# Looking through crystals that contain oxygen for a given band gap

The task here is to find, among 11 crystals that contain oxygen, a crystal whose band gap is 2.0 eV within 0.2 eV. Each candidate is calculated in turn with MS2 in GPAW 26.7.0. Before these calculations, the structures were relaxed with a different method, PBEsol.

As a guide, the following table lists the known mean atomic mass of each candidate.

<table>
<tr><th>candidate</th><th>structure</th><th>mean atomic mass (u)</th></tr>
<tr><td>Ta2CuAgO6</td><td>R32</td><td>63</td></tr>
<tr><td>MoTeO6</td><td>P4mm</td><td>40</td></tr>
<tr><td>AlGaO3</td><td>R-3</td><td>29</td></tr>
<tr><td>KLi2CuO2</td><td>I4mm</td><td>25</td></tr>
<tr><td>PbTiO3</td><td>P4mm</td><td>61</td></tr>
<tr><td>SiO2</td><td>P3_121</td><td>20</td></tr>
<tr><td>SiGeO4</td><td>Cmmm</td><td>27</td></tr>
<tr><td>GeSnO3</td><td>cubic perovskite</td><td>48</td></tr>
<tr><td>LuGaO3</td><td>P6_3/mmc</td><td>59</td></tr>
<tr><td>ZnSO4</td><td>F-43m</td><td>27</td></tr>
<tr><td>LuAlO3</td><td>P3m1</td><td>50</td></tr>
</table>

To guide the choice, we rely on earlier results for crystals that contain oxygen: in these, a higher mean atomic mass is mostly found together with a smaller band gap.

1. The search opens with ZnSO4, which gives 4.9 eV.
2. We are above the target, so a crystal with a higher mean atomic mass comes next. For LuAlO3, with 50 u, the value is 2.9 eV.
3. Too high. Following the rule of thumb, we move to a higher mean atomic mass and calculate LuGaO3 (59 u), which gives 2.6 eV.
4. The result lies above the target, and we therefore turn to a crystal with a higher mean atomic mass: Ta2CuAgO6, whose mean atomic mass is 63 u. It gives 0.8 eV.
5. The linear estimate from the last two results is a mean atomic mass of about 60 u. Among the remaining crystals, PbTiO3, with 61 u, is nearest, and its value is 1.9 eV.

This is close enough to the target of 2.0 eV, so this is the crystal we set out to find.